Search among crystals of space group P-6m2 for a specified minimum direct gap

Target: a minimum direct gap of 0.608 eV, within 0.050 eV, among 8 crystals of space group P-6m2. Each candidate is calculated in turn with RPBE+D3 in GPAW. All geometries come from an earlier relaxation with PBE+D3(BJ). Each candidate's mean atomic mass is available beforehand, as listed here.

```
candidate  mean atomic mass (u)
AlGa5N6                    38.3
GaInTe2                   109.9
GaInSe2                    85.6
GaInS2                     62.2
AlB5N6                     13.8
AlBAsN                     31.7
InBAsN                     53.6
GaBAsN                     42.4
```

For crystals of space group P-6m2, earlier results link a higher mean atomic mass to a smaller minimum direct gap in most cases. The choice of candidates follows that trend.

Starting with GaInTe2 gives a minimum direct gap of 0.320 eV. That is too low, so a crystal with a lower mean atomic mass is next: GaInSe2, with a mean atomic mass of 85.6 u. It gives 0.559 eV. The crystal meets the requirement, so no further candidates are checked. Total: two runs.